The question is which of 10 crystals of space group Pm has a minimum direct gap of 0.5 eV, within 0.1 eV. The minimum direct gap is calculated with r2SCAN+D3(BJ) in VASP, one candidate at a time.

Values of the mean nearest-neighbour distance from earlier calculations are available for all candidates and are given in the table.

| candidate | mean nearest-neighbour distance (Å) |
|---|---|
| Sc2Sb2Te3Se3 | 2.7453 |
| NbGaSe2S2 | 2.3993 |
| Bi3SbTe6 | 3.0587 |
| Ga8Se7S | 2.4251 |
| Ag2C2SN2O | 1.4776 |
| ZnCd2SnO4 | 2.0477 |
| ZrTiP2Cl2 | 2.4779 |
| HfPtSe2S2 | 2.4728 |
| W4Se5S3 | 2.4581 |
| TaNb2VO10 | 1.8169 |

In earlier results for crystals of space group Pm, the minimum direct gap mostly falls as the mean nearest-neighbour distance rises, and this relation guided which candidate came next. For ZrTiP2Cl2, the first crystal calculated, the minimum direct gap is 1.8 eV. Too high a value calls for a larger mean nearest-neighbour distance, so Bi3SbTe6, with 3.0587 Å, follows and gives 0.6 eV. This crystal is therefore the one that was sought, and the search ended there.